**Setting the electronic permittivity of KCl (rock salt) by share of Cl replaced by Br**

This search uses PBEsol in the unnamed code to find out at which share of Cl replaced by Br the electronic permittivity of KCl (rock salt) comes to 2.56, within 0.01. The available settings are limited to 0, 25, 50, 75 and 100 %.

Run one is at 0 % and comes out at 2.38. Run one used an extreme setting, and its value was too low. That leaves settings on one side only, and 25 % comes next, giving 2.44. By a linear estimate from the last two points, the target sits at about 75 %. The run at 75 %, the closest available, gives 2.56. The run at 75 % gives 2.56 and meets the target. The search took three runs in total.